# Tuning the longitudinal speed of sound of AlIn5P6 (Pmm2) by share of P replaced by As

The question is at which share of P replaced by As the longitudinal speed of sound of AlIn5P6 (Pmm2) equals 4.7 km/s, to within 0.1 km/s. It is answered by PBEsol calculations carried out in VASP 6.6.1. Runs are available only at the following settings: 0, 33.3, 66.7, 83.3 and 100 %.

Run 1, at 83.3 %: 4.3 km/s. Since the value falls short of the target and a single point gives no slope, a run at 66.7 % follows. Result: 4.5 km/s. Moving further in the same direction, to 0 %, gives 5.1 km/s. A straight line through the last two runs reaches the target at about 44 %. The nearest available setting is 33.3 %, which gives 4.8 km/s. The tolerance is met. No further runs are made.